Goal: the pressure where Fe2AsI (R3m)'s Fermi velocity comes to 1.519 ×10⁵ m/s, within 0.004 ×10⁵ m/s. Calculations are done with LDA in SIESTA 5.4.2. The structures come from an earlier relaxation with rev-vdW-DF2. The choice of setting is limited to 1.5, 3, 4.5 and 6 GPa.

Start at 6 GPa. The result is 1.530 ×10⁵ m/s. The first value was too high, and it came from an end setting. Only one direction is open. The next run uses 4.5 GPa and gives 1.521 ×10⁵ m/s. The result is close enough to 1.519 ×10⁵ m/s. The search ends after two runs.